From 12 crystals that contain gallium, a crystal with an effective hole mass of 1.96 mₑ, within 0.03 mₑ, is to be found. Candidates are calculated singly with PBEsol in GPAW. From previous calculations, the band gap is available for each candidate. These values are given below.

```
candidate   structure  band gap (eV)
Ga3In5Se8          C2            0.3
CsGaS2           C2/c            3.1
GaAs         wurtzite            0.4
VGaC2             R3m            0.6
Al3Ga2Sb5        Imm2            0.8
Li2AlGaSe4         Pc            2.3
GaInHgS4          I-4            1.3
GaInCdSe4         I-4            1.1
Ga4As3P            Pc            0.8
Na3LiGa4S8        P-4            2.6
Na2AlGaTe4         Pc            1.7
Ga4InAs2P3         P1            1.0
```

For crystals that contain gallium, earlier calculations indicate that the effective hole mass is mostly larger where the band gap is larger. Candidates are selected with this in mind. First, Ga4InAs2P3 is calculated. Its effective hole mass is 0.14 mₑ. This is too low, so a crystal with a larger band gap is taken next: CsGaS2, with 3.1 eV. It gives 1.95 mₑ. The crystal sought is thus identified after two runs.